In-plane stress of SiGe (zinc blende) and the biaxial strain in the (001) plane required for a given value

The in-plane stress of SiGe (zinc blende) is to be brought to -1.56 GPa, within 0.20 GPa, by adjusting the biaxial strain in the (001) plane. Each run is a PBEsol calculation in ABINIT. Calculations are available at the following settings only: -1, -0.5, +0.5 and +1 %.

At +1 %, the starting point, the result is 1.46 GPa. The value so far is too high. Since more stretching needs more tensile stress, the next setting is +0.5 %, which gives 0.74 GPa.

The straight line through the two most recent results meets the target at about -1.10 %. The nearest possible setting is -1 %, and it gives -1.56 GPa. The result meets the target within the tolerance, and the search stops here, after three runs.